### Adjusting biaxial strain in the (001) plane to reach a target band gap for SiO2 (C2)

Goal: a band gap of 5.784 eV for SiO2 (C2), within 0.002 eV, by adjusting the biaxial strain in the (001) plane. All runs use PBEsol in Quantum ESPRESSO. Calculations can be run at -2, -1, 0, +1 and +2 %, but not at values in between or beyond these.

The first run, at 0 %, gives 5.758 eV. Since the result is too low and one point does not show the direction, I add a run at -1 %. It yields 5.779 eV. Moving the same way again, I run at -2 %, since the last step did not go far enough. The result is 5.790 eV. This search found no setting within the tolerance. The target, 5.784 eV, lies between the results of the neighbours -2 % and -1 %. I keep -1 % as the closest, with 5.779 eV, and a linear estimate between the two gives about -1.5 %.

I collect all of the runs in the following table, in the order in which they were made.

| strain (%) | band gap (eV) |
|---|---|
| 0 | 5.758 |
| -1 | 5.779 |
| -2 | 5.790 |